**Adjustment of biaxial strain in the (110) plane to reach the required volume per atom of TiNbN2 (P4/mmm)**

For TiNbN2 (P4/mmm), the biaxial strain in the (110) plane is varied until the volume per atom equals 10.201 Å³ within 0.020 Å³. Each run is a PBEsol calculation in GPAW. Only the settings 0, +0.8, +1.6 and +2.4 % can be run.

Run 1 at 0 %: 9.933 Å³. Value so far: too low. Known behaviour: stretching a crystal usually gives it more volume. Next setting: +0.8 %, result 10.066 Å³. A straight line through the last two runs reaches the target at about +1.61 %. The nearest available setting is +1.6 %, which gives 10.202 Å³. The target of 10.201 Å³ is met within tolerance, and the search stops here.

The runs are summarized below in the sequence in which they were carried out.

```
strain (%)  volume per atom (Å³)
0                          9.933
0.8                       10.066
1.6                       10.202
```